Which share of Se replaced by S brings the band gap of MoSe2 (single layer) to 1.561 eV, within 0.010 eV? Calculations with PBE in VASP can answer this. No settings other than 0, 33.3, 66.7, 83.3 and 100 % can be used for the runs.

At 0 %, the calculation gives 1.450 eV. Since the starting point was an extreme setting and the result was too low, the search can only move in one direction. The next candidate is 33.3 %, and it yields 1.512 eV.

Linearly, the target would be reached at about 60 %. The nearest setting available is 66.7 %, and it yields 1.587 eV. Neither 33.3 % nor 66.7 % gives a result within the tolerance, although the target of 1.561 eV lies between their results and the two are neighbouring settings. The search therefore ends with no match. The better of the two is 66.7 %, at 1.587 eV, and a straight line between the results would meet the target near 55 %.